# Matching a required band gap within crystals of space group C2 that contain nitrogen

The task is to find, among 10 crystals of space group C2 that contain nitrogen, one whose band gap equals 1.91 eV within 0.09 eV. Each candidate is calculated in turn with VASP at the r2SCAN level. The crystal structures were relaxed beforehand with PBE. The mean atomic mass of each candidate is already known and is listed below.

\begin{tabular}{lr}
\hline
candidate & mean atomic mass (u) \\
\hline
Zr2HfTiN4 & 58.10 \\
ZrHf2CN2 & 81.37 \\
Sc3GaIn2N6 & 43.19 \\
Sc3Ga2InN6 & 39.43 \\
TaNbN2 & 75.47 \\
Al2Ga2As3N & 54.02 \\
ZrHfTi2Cr2N6 & 46.12 \\
ScGaN2 & 35.67 \\
ScInN2 & 46.95 \\
Sc2GaInN4 & 41.31 \\
\hline
\end{tabular}

Earlier results for crystals of space group C2 that contain nitrogen show that a higher mean atomic mass mostly goes with a smaller band gap. This is used to guide the choice of candidates.

Starting with Al2Ga2As3N, the result is 0.73 eV. Since the result is too low, a lower mean atomic mass is required. The candidate ScGaN2 (35.67 u) gives 1.93 eV. This crystal is accordingly taken as the one that was looked for, and no further crystals are examined.